Search among 12 crystals with the half-Heusler structure that contain silicon for an elastic constant C11 of 251 GPa, within 5 GPa. Each candidate is calculated separately with r2SCAN, using the unnamed code. The table gives the volume per atom of the candidates, taken from earlier calculations.

```
candidate	volume per atom (Å³)
TiNiSi	14.179
TaNiSi	14.867
NiRuSi	13.644
VRuSi	15.298
ZrPtSi	18.979
CoPtSi	13.597
TiPdSi	16.624
NbRuSi	16.997
HfPtSi	18.656
VCoSi	12.984
NbNiSi	14.959
RuWSi	16.195
```

Earlier results for crystals with the half-Heusler structure that contain silicon show that those with a larger volume per atom mostly have a lower elastic constant C11. This guides the choice of the next candidate.

1. ZrPtSi is calculated first and gives 241 GPa.
2. To raise the result, HfPtSi is taken next, with a smaller volume per atom of 18.656 Å³. It gives 247 GPa.

The result is within the tolerance, so this is the crystal that was looked for.